Task: find the pressure at which AlGaNi6 (P4/mmm) has a lattice parameter a of 3.554 Å (tolerance 0.001 Å). Calculations are run with PET-OMat-S in UPET 0.3.1. No settings other than 0, 1.5, 3 and 4.5 GPa can be run.

Run 1, at 0 GPa: 3.563 Å. Because pressure usually shortens the lattice parameters, and the value obtained so far is too high, the search was moved to 1.5 GPa. This run gave 3.553 Å. The result lies within the tolerance of the target, so the search was ended after two runs.